## Candidate search for a specified band gap among crystals of space group P6_3/mmc that contain oxygen

Among 12 crystals of space group P6_3/mmc that contain oxygen, a crystal with a band gap of 3.979 eV, within 0.100 eV, was sought. Candidates were calculated one after another using HSE06 in VASP.

Values of volume per atom for each candidate, taken from earlier calculations, were as follows.

```
candidate  volume per atom (Å³)
LaCuO2                     18.1
InAgO2                     14.9
KTaO2                      12.5
LaAgO2                     19.4
ScAgO2                     13.9
TiO2                       24.0
CdO                        15.5
GaAgO2                     12.1
SrO                        20.3
NaTaO2                     10.8
SiO2                       16.9
AlAgO2                     11.0
```

In earlier results for crystals of space group P6_3/mmc that contain oxygen, a larger band gap was mostly found where the volume per atom was larger. This trend guided the search.

Starting with CdO, the result was 1.088 eV. The value was too low. The search moved to a larger volume per atom with TiO2 (24.0 Å³), which gave 4.998 eV. A straight line through the last two results put the target at a volume per atom of about 21.8 Å³. Of the remaining candidates, SrO came nearest, with 20.3 Å³, and it gave 3.998 eV. With a result within the tolerance around the target of 3.979 eV, this crystal was taken as the match after three runs.